The question is which biaxial strain in the (001) plane gives FeCoNi2 (Pmma) a strain normal to the plane of -0.59 %, allowing a deviation of 0.10 %. I answer it with MACE 0.3.16, at the MACE-MPA-0 level. Only the settings -1.6, -0.8, +0.8 and +1.6 % are open to calculation.

The run at -0.8 % comes first and gives 0.58 %. The value so far is too high. Since a crystal that is stretched in a plane usually gets thinner across it, I move to +0.8 %, which gives -0.53 %. With this value inside the tolerance, the search is complete after two runs.